Aim: find the strain along [0001] under uniaxial stress at which Si5SnC6 (P3m1) has a volume per atom of 10.89 Å³, within 0.02 Å³, using r2SCAN+D3(BJ)-ATM in the unnamed plane-wave code. Calculations can be done at -4.5, -3, -1.5 and 0 % and at no other settings.

The search starts at 0 %, which gives 11.15 Å³. The current result is too high. This points to -3 %, because stretching a crystal usually gives it more volume, and the run at -3 % gives 10.89 Å³. This meets the target of 10.89 Å³ within tolerance, and no further runs are needed.